Finding the pressure that gives SrCaTi2O6 (I-42m) a target density

We look for the pressure at which SrCaTi2O6 (I-42m) has a density of 4.761 g/cm³, within 0.007 g/cm³, and run PBEsol calculations in Quantum ESPRESSO 7.5 to find it. The data set contains runs at 0, 2, 4 and 6 GPa only.

At 0 GPa, the first calculation yields 4.666 g/cm³. The current value is too low, and pressure raises the density. The search therefore continues with 4 GPa, where it finds 4.765 g/cm³. The target, 4.761 g/cm³, is reached within the tolerance, and the search stops.